This record addresses the following question: at which biaxial strain in its plane does the ionisation energy of Sb2Te3 (single layer) reach 5.600 eV, within 0.030 eV? The answer is determined by calculations with HSEsol in VASP. All calculations start from structures previously relaxed with PBE. Calculations are available only at the following settings: -3, -1.5, 0, +1.5 and +3 %.

The run at 0 %, the first of the series, gives 5.390 eV.

The value is too low, and a single point does not indicate the direction of change. A second run at +1.5 % gives 5.495 eV.

A straight line through the last two runs reaches the target at about +3.0 %. The nearest available setting is +3 %, which gives 5.594 eV.

The search therefore ends, having required three runs in total.